## The maximum zone-centre phonon frequency without LO shift of crystals of space group P-6m2 and the search for a set value

Goal: a maximum zone-centre phonon frequency without LO shift of 621.72 cm⁻¹, within 20.00 cm⁻¹. Candidates: 10 crystals of space group P-6m2. Method: PET-MAD-S 1.6 in UPET 0.3.1, one candidate per run.

Here is the volume per atom for each candidate, taken from earlier calculations.

```
candidate    volume per atom (Å³)
Al4P2S3                    18.807
Al3Ag                      16.263
La2MoGeN4                  14.148
TaNbP2                     15.842
Ti4InGeC2                  14.158
Al3Hg                      17.805
Hf2Pb2P3Cl3                23.194
W2SiB                      13.022
Li2VAgO4                   12.209
Sr2Y2P2C                   27.158
```

Earlier results for crystals of space group P-6m2 give a useful rule. A larger volume per atom mostly comes with a lower maximum zone-centre phonon frequency without LO shift. So the volume per atom guides the choice.

The search begins with Al3Ag, which gives 318.70 cm⁻¹. Since the result is too low, we choose a crystal with a smaller volume per atom. This is Li2VAgO4, at 12.209 Å³. Its result is 790.97 cm⁻¹. From a straight line through the two most recent points, a volume per atom of about 13.662 Å³ is expected to meet the target. Among those left, La2MoGeN4 (14.148 Å³) is nearest, and its result is 630.95 cm⁻¹. This crystal meets the target of 621.72 cm⁻¹. The search ends after three runs.